Screening crystals of space group P4/mmm for a chosen maximum zone-centre phonon frequency without LO shift

The task is to find which of 10 crystals of space group P4/mmm has a maximum zone-centre phonon frequency without LO shift of 642 cm⁻¹, within 10 cm⁻¹. The maximum zone-centre phonon frequency without LO shift is calculated for one candidate at a time, with PET-MAD-S 1.6 in UPET.

The following table gives the bulk modulus of each candidate. The values come from earlier calculations.

| candidate | bulk modulus (GPa) |
|---|---|
| Hf2CN | 223.68 |
| K2ZrWSe6 | 61.41 |
| SrAlS2F | 88.50 |
| K2ClF | 23.67 |
| SrCaPCl | 43.66 |
| Hf2TaNbC4 | 244.15 |
| VZn2Al | 119.54 |
| NaCuBr2 | 35.90 |
| CuAgCl2 | 53.20 |
| Lu6ZnPbC2 | 92.78 |

Among crystals of space group P4/mmm, a higher bulk modulus mostly goes with a higher maximum zone-centre phonon frequency without LO shift. The search uses this to pick candidates. The first candidate is NaCuBr2. Its maximum zone-centre phonon frequency without LO shift comes out as 220 cm⁻¹. The value is below the target. The next candidate should have a higher bulk modulus. Hf2TaNbC4 has 244.15 GPa, and it gives 646 cm⁻¹. The tolerance is met. The search ends after two runs.